The aim is to set the pressure so that ZrO2 (P4_2/nmc) reaches a maximum zone-centre phonon frequency without LO shift of 662 cm⁻¹, to within 1 cm⁻¹. Calculations with r2SCAN in the unnamed code are used for this. Only a fixed set of settings is allowed: 0, 1.5, 3 and 6 GPa.

A first calculation at 1.5 GPa gives 655 cm⁻¹.

That is too low. One run cannot show which way to go, so we try a second setting, at 0 GPa. It gives 647 cm⁻¹.

A linear estimate from the last two points puts the target near 2.8 GPa. We run at 3 GPa, the closest setting on offer, and get 662 cm⁻¹.

That lies within the tolerance. The search is complete after three runs.